## Screening lead-doped crystals for a target change in volume per atom

Among 12 lead-doped crystals, one with a change in volume per atom of -0.832 %, within 0.200 %, is sought. The change in volume per atom is obtained with r2SCAN+rVV10 in VASP, one candidate per run. The following values of the distance to the site's neighbours come from earlier calculations on the candidates.

| candidate | crystal structure | defect | mean distance to neighbours (Å) |
|---|---|---|---|
| GeSb4Te7 | P-3m1 | Pb-doped, cell of 48 atoms | 3.1671 |
| HgSe | P3_221 | Pb-doped, cell of 24 atoms | 2.9757 |
| Ba2TaAlO6 | P4/mmm | Pb-doped, cell of 40 atoms | 2.2843 |
| GeBi4Se7 | P-3m1 | Pb-doped, cell of 36 atoms | 3.0223 |
| GeBi4Te7 | P-3m1 | Pb-doped, cell of 36 atoms | 3.2149 |
| Li3Sb | P6_3/mmc | Pb-doped, cell of 24 atoms | 3.1307 |
| Al3GaO6 | R3 | Pb-doped, cell of 40 atoms | 2.2420 |
| CsCuO | Cmcm | Pb-doped, cell of 36 atoms | 2.2572 |
| GeSn | P3m1 | Pb-doped, cell of 24 atoms | 2.8217 |
| HfSe2 | CdI2 type | Pb-doped, cell of 27 atoms | 2.8332 |
| GeBiSbS4 | R3m | Pb-doped, cell of 28 atoms | 2.9048 |
| Sn2Sb2Te4S | P-3m1 | Pb-doped, cell of 36 atoms | 3.1855 |

The candidates are lead-doped crystals. For such lead-doped crystals, earlier results link a larger distance to the site's neighbours with a smaller change in volume per atom in most cases. The choice relies on this link.

The search starts with Pb-doped HgSe, which gives 0.519 %. The result is too high, so the next candidate has a larger distance to the site's neighbours: Pb-doped GeSb4Te7, at 3.1671 Å. It gives -0.616 %. Joining the two most recent results by a straight line indicates a distance to the site's neighbours of about 3.2035 Å. Among those left, Pb-doped GeBi4Te7 (3.2149 Å) lies nearest and gives -0.642 %. The value falls inside the tolerance. This is the crystal the search was for.